I search for the biaxial strain in the (0001) plane that brings the in-plane stress of CdCN2 (R-3m) to −1.28 GPa ± 0.10 GPa, calculating with PBEsol in VASP 6.6.1. The settings I can compute are limited to -1, -0.5, +0.5 and +1 %.

I start at +0.5 % and obtain 0.64 GPa. My current result is too high, and more stretching needs more tensile stress. I therefore chose −0.5 % and obtained −0.66 GPa. A straight line through the last two runs reaches the target at about −0.98 %. The nearest available setting is −1 %, which gives −1.34 GPa. It matches the target of −1.28 GPa within the tolerance. Search complete.